### AlP (wurtzite): finding the strain along [1-100] under uniaxial stress that gives a chosen maximum zone-centre phonon frequency without LO shift

Which strain along [1-100] under uniaxial stress gives AlP (wurtzite) a maximum zone-centre phonon frequency without LO shift of 383.4 cm⁻¹, within 0.8 cm⁻¹? To find out, we ran GFN1-xTB calculations in tblite 0.8.0 at several settings. Only the settings -2, -1, 0, +1 and +2 % were available for the runs.

The initial setting is -1 %, and it gives 378.2 cm⁻¹. This is too low, and a single run does not show which way to go. A second run at -2 % gives 383.9 cm⁻¹. The search is therefore complete after two runs.